For MnAu (CsCl type), I determine with PBE calculations in VASP 6.6.1 the biaxial strain in the (111) plane at which the density comes to 12.22 g/cm³ within 0.05 g/cm³. For this question I was limited to -3, -1.5, 0, +1.5 and +3 %.

I begin at 0 %, where I find 12.79 g/cm³. At this point my result was too high. It is known that stretching a crystal usually lowers its density, so the next setting I chose was +1.5 %, and it yielded 12.51 g/cm³. From a linear estimate based on the last two runs, I expect the target near +3.1 %. I run the closest available setting, +3 %, and obtain 12.24 g/cm³. This matches the target of 12.22 g/cm³ within the tolerance, so I stopped the search after three runs.